### Hf2PtSnS8 (P2/m): finding the strain along [100] under uniaxial stress that gives the wanted volume per atom

The question here is which strain along [100] under uniaxial stress brings the volume per atom of Hf2PtSnS8 (P2/m) to 20.854 Å³, within 0.020 Å³. I ran PBE+D3(BJ) in VASP to find it. The available runs cover -2.4, -1.6, -0.8 and 0 % and nothing in between.

The first run, at 0 %, gives 20.987 Å³. At this point the value was too high, and it is known that stretching a crystal usually gives it more volume. Following that, I tried -1.6 %, which gave 20.805 Å³. A linear estimate gives about -1.17 %. The nearest available setting is -0.8 %, and there the value is 20.896 Å³. This search has no successful setting. Between the neighbouring settings -1.6 % and -0.8 % the result passes the target of 20.854 Å³, but neither run lands within the tolerance. I record -0.8 %, at 20.896 Å³, as the closest. A straight line between the two results crosses the target at about -1.17 %.